**Which of the crystals of space group R3m reaches a target band gap**

The question is which of 11 crystals of space group R3m has a band gap of 1.35 eV, to within 0.07 eV. We answer it with PBEsol calculations in the unnamed code, one candidate at a time. Earlier calculations provide the shortest interatomic distance for every candidate, as the following table shows.

| candidate | shortest distance (Å) |
|---|---|
| BaTiO3 | 1.88 |
| GeTe | 2.83 |
| ZnS | 2.32 |
| CsGeCl3 | 2.42 |
| Zn3InGaO6 | 1.90 |
| MgInGaO4 | 1.93 |
| AlZnInO4 | 1.88 |
| CrAgS2 | 2.35 |
| InGaZnO4 | 1.91 |
| Zn3In2O6 | 1.93 |
| Be3N2 | 1.65 |

The choice follows a trend from earlier results for crystals of space group R3m: those with a larger shortest interatomic distance mostly show a smaller band gap. For Be3N2, the first candidate, we obtain a band gap of 2.66 eV. Since the result is too high, the next candidate has a larger shortest interatomic distance. For ZnS (2.32 Å), we obtain 2.13 eV. The value exceeds the target, and we choose GeTe, whose shortest interatomic distance is larger at 2.83 Å. It gives 0.51 eV. Since the result is too low, the next candidate has a smaller shortest interatomic distance. For CsGeCl3 (2.42 Å), we obtain 1.33 eV. The result identifies this crystal as the one sought.